In this exercise we look for the biaxial strain in the (0001) plane at which SrPtTeO6 (P312) has a density of 6.725 g/cm³, within 0.010 g/cm³. The calculations are done with r2SCAN+D3(BJ) in the unnamed plane-wave code. Runs are available only at -4.5, -3, -1.5 and 0 %, and no intermediate settings may be used.

Our first run is made at 0 %, and it gives 6.640 g/cm³. So far the value is too low. Since stretching a crystal usually lowers its density, the next setting should lie on the side that corrects this, and we therefore try −1.5 %, which gives 6.727 g/cm³. Since this is close enough to the target of 6.725 g/cm³, no further runs are needed. By interpolation between the runs, the exact target of 6.725 g/cm³ corresponds to about −1.47 %.